Finding the strain along [100] under uniaxial stress that gives Be3B2O6 (P4_2/mnm) a chosen band gap

This page records a search for the strain along [100] under uniaxial stress at which the band gap of Be3B2O6 (P4_2/mnm) comes to 7.45 eV, with a tolerance of 0.01 eV. All runs use PBEsol in VASP 6.6.1. The set of possible runs is fixed: -3, -2, -1 and 0 %.

At 0 %, the first value obtained is 7.41 eV. With the first run at the end of the available range and its result too low, the search can only move one way. Next is -2 %, which gives 7.46 eV.

That is close enough to the target of 7.45 eV, and the search stops after two runs. Between the runs, the value would be exactly 7.45 eV at about -1.60 %, by interpolation.